This section seeks the biaxial strain in the (111) plane at which MnTe (zinc blende) attains a density of 4.748 g/cm³, to within 0.007 g/cm³, using PBEsol as implemented in CP2K. Calculations are available only at -1.5, -0.75, 0, +0.75 and +1.5 %, so the answer can be given only in terms of these settings.

Starting at +1.5 %, the first run returns 4.721 g/cm³.

The present value is too low. Given that stretching a crystal usually lowers its density, the appropriate step is towards 0 %, and the run at that setting returned 4.785 g/cm³.

A linear estimate from the two latest runs gives about +0.87 % for the target, and the nearest available setting, +0.75 %, produces 4.752 g/cm³.

This lies within the tolerance of the target, and the search therefore ends here.

The table below summarises these runs, each listed in its place in the sequence of the work.

```
strain (%)  density (g/cm³)
1.5                   4.721
0                     4.785
0.75                  4.752
```